This section seeks the pressure that brings the mean nearest-neighbour distance of TaAlGe2O6 (Fm-3m) to 2.0190 Å, within 0.0010 Å. The calculations are done with LDA in VASP. Within this work, runs are possible at 0, 2, 4 and 8 GPa and at no other settings.

First, 8 GPa is tried, giving 1.9997 Å. It is known that pressure usually brings the atoms closer together. With the present value too low, the next run therefore uses 2 GPa, which yields 2.0196 Å. This is within the tolerance, so the search ends here.